Which of 9 crystals of space group C2/m has a density of 4.73 g/cm³, within 0.30 g/cm³? Candidates are calculated one after another with PBEsol in GPAW.

Known values of the mean atomic mass for all candidates are as follows.

```
candidate  mean atomic mass (u)
Ta4WC5                    96.77
CaMgCdO3                  37.46
SnPb5S6                  112.26
NbWSi2Ge2                 79.70
Y2InCu3O6                 48.27
YSc3In2N6                 44.79
RhRu                     101.99
AgNbO3                    49.75
Si                        28.09
```

Among crystals of space group C2/m, a higher mean atomic mass has mostly been found together with a higher density in earlier calculations, and the search is guided accordingly. A density of 12.57 g/cm³ is obtained for RhRu, the first candidate. Since the value is too high, CaMgCdO3 is calculated next for its lower mean atomic mass of 37.46 u. The result is 4.41 g/cm³. The linear estimate based on the last two results is a mean atomic mass of 39.99 u. YSc3In2N6, with 44.79 u, is the closest candidate left, and 6.11 g/cm³ is obtained. For the target of 4.73 g/cm³, the search was concluded without a result. It is inferred from the computed values and the search rule that a mean atomic mass between 37.46 u and 44.79 u would be needed. No untried candidate is found in that window. The closest computed value, 4.41 g/cm³, belongs to CaMgCdO3.